**A search among crystals of three elements for a chosen band gap**

The question was which of 10 crystals of three elements had a band gap of 2.381 eV, within 0.100 eV. The band gap was calculated with mTASK in VASP, one candidate at a time. Relaxation of the crystal structures had been carried out earlier, with HSE06.

Before the search, the mean atomic mass of every candidate was available. These values are listed in the table that follows.

\begin{tabular}{lrr}
\hline
candidate & structure & mean atomic mass (u) \\
\hline
Zn2PbO4 & Cmmm & 57.42 \\
ScAuO2 & R-3m & 68.48 \\
MnWO4 & P2/c & 50.46 \\
Mg2PN3 & Cmc2\_1 & 20.27 \\
AlCuO2 & R-3m & 30.63 \\
Zn2SiO4 & Cmmm & 31.83 \\
NaTaO3 & cubic perovskite & 50.39 \\
CdSiP2 & I-42d & 50.61 \\
ScAl3N4 & P-43m & 22.74 \\
AgInTe2 & I-42d & 119.47 \\
\hline
\end{tabular}

The selection was guided by earlier results for crystals of three elements, in which the band gap was mostly smaller where the mean atomic mass was higher. Starting with Zn2PbO4, the calculation gave 1.146 eV. Too low a value led to Zn2SiO4, whose mean atomic mass of 31.83 u was lower. The calculation gave 3.605 eV. By a linear estimate through the last two results, the target lay at a mean atomic mass of about 44.57 u. Of those not yet calculated, NaTaO3, at 50.39 u, came closest. It gave 3.488 eV. Since the result was too high, the search moved to CdSiP2, a crystal with a higher mean atomic mass of 50.61 u. Its value was 2.349 eV. This crystal was therefore the one sought, and the search ended after four runs.